# Finding the pressure that gives Y4MgScOs2 (R-3m) a target lattice parameter a

Using PET-OMat-S in UPET 0.3.1, the pressure was adjusted from run to run to bring the lattice parameter a of Y4MgScOs2 (R-3m) to 5.001 Å, within 0.004 Å. The available settings are limited to 0, 1.5, 3 and 4.5 GPa.

A first calculation at 0 GPa returns 5.034 Å. The value so far is too high. Since pressure usually shortens the lattice parameters, the next run used 1.5 GPa, which gave 5.002 Å. The value is accepted, being within the tolerance, and the search ends.